The question: at which strain along [001] under uniaxial stress does the volume per atom of In4CuAg (I422) reach 20.93 Å³, within 0.01 Å³? We answer it with vdW-DF-C09 calculations in SIESTA 5.4.2. Only 0, +1, +2 and +3 % can be used as settings.

Starting at 0 % gives 20.79 Å³.
We try +2 % next, because the value is too low and stretching a crystal usually gives it more volume. The run gives 20.88 Å³.
A straight line through the last two runs reaches the target at about +3.1 %. The nearest available setting is +3 %. It gives 20.94 Å³.
That is close enough to 20.93 Å³. We stop here.